**Finding the share of Ni replaced by Li at which MgInNi2 (I4/mmm) reaches a target mean nearest-neighbour distance**

Which share of Ni replaced by Li gives MgInNi2 (I4/mmm) a mean nearest-neighbour distance of 2.882 Å? We accept results within 0.010 Å. The calculations use VASP 6.6.1 with PBEsol. The choice is limited to 0, 25, 50, 75 and 100 %. A run at a setting in between is not possible.

We start at 25 %. The result is 2.659 Å.

The value is too low. We do not yet know the direction, so a second run is made at 0 %. The result is 2.641 Å.

That step made things worse. We go the other way, to 75 %, which gives 2.749 Å.

We moved the right way but not far enough. At 100 % we get 2.876 Å.

That is within the tolerance, so the search stops here.